**Screening crystals that contain tin by formation energy: a guide for beginners**

Our question is which of 8 crystals that contain tin has a formation energy of -1.3752 eV/atom, allowing a tolerance of 0.1000 eV/atom. We calculate the formation energy with PBE in the unnamed plane-wave code, one candidate after another. Earlier calculations have already provided the volume per atom for every candidate, as shown in the table below.

| candidate | structure | volume per atom (Å³) |
|---|---|---|
| NiSn4 | Ccce | 23.459 |
| MnCdCu4Sn2S8 | Amm2 | 21.250 |
| Ca2TiSnO6 | Pmm2 | 13.080 |
| SnPb4Te2Se3 | Cm | 31.686 |
| ScMn6Sn6 | P6/mmm | 17.425 |
| Ba2ZrSnO6 | P4/mmm | 14.833 |
| SnO2 | P3_221 | 18.457 |
| In3CuAu2PdSn | Pm | 20.554 |

We can let earlier results guide the search. Among crystals that contain tin, those with a larger volume per atom have mostly also shown a higher formation energy.

A first calculation for Ba2ZrSnO6 gives -2.7365 eV/atom. That falls short of the target, so we move to a larger volume per atom and calculate MnCdCu4Sn2S8 (21.250 Å³). The result is -0.4182 eV/atom. Estimate by straight line: volume per atom ≈ 18.601 Å³. Next SnO2 (18.457 Å³): -1.3063 eV/atom. Since this result falls within the tolerance, we have found the crystal that matches -1.3752 eV/atom, after three runs.